The question to be answered is at which pressure the lattice parameter a of AgInTe2 (I-42d) reaches 6.38 Å, within 0.01 Å. It is answered by calculations with PBEsol in VASP. Calculations can be carried out at the following settings only: 0, 1, 2, 3 and 4 GPa.

The first run, at 0 GPa, gives 6.43 Å.

It is known that pressure usually shortens the lattice parameters. With the current value too high, the setting is therefore moved to 1 GPa, and 6.38 Å is obtained. This value is accepted, as it lies within the tolerance of the target.